Searching crystals of space group I-4 that contain selenium for a given minimum direct gap

The question addressed here is which of 16 crystals of space group I-4 that contain selenium reaches a minimum direct gap of 1.45 eV, allowing a deviation of 0.10 eV. Candidates were calculated singly with r2SCAN in the unnamed plane-wave code.

For each candidate, the formation energy has already been calculated. These values are collected below.

| candidate | formation energy (eV/atom) |
|---|---|
| Ga2CdSe4 | −0.7503 |
| ZnSiPbSe4 | −0.5250 |
| GaCu2BSe4 | −0.3705 |
| GaAgSiSe4 | −0.5331 |
| InCu2BSe4 | −0.3448 |
| BeAg2SnSe4 | −0.4536 |
| AlCu2BSe4 | −0.4561 |
| AlGaAg2Se4 | −0.6408 |
| Li2CdSiSe4 | −0.9671 |
| HfZnCu2Se4 | −0.7479 |
| ZnAu2SiSe4 | −0.3037 |
| CaAlGaSe4 | −1.2429 |
| ZnAg2SiSe4 | −0.4707 |
| TlCu2BSe4 | −0.2082 |
| ZnSnPbSe4 | −0.4922 |
| LiGaSiSe4 | −0.8267 |

Among crystals of space group I-4 that contain selenium, a higher formation energy has in earlier results mostly gone together with a smaller minimum direct gap, and the search makes use of this. Starting with Li2CdSiSe4, the result is 3.04 eV. The value lies above the target. ZnAg2SiSe4, whose formation energy is higher at −0.4707 eV/atom, is therefore calculated next and gives 1.40 eV. The result for ZnAg2SiSe4, 1.40 eV, lies within the tolerance, which ends the search after two runs.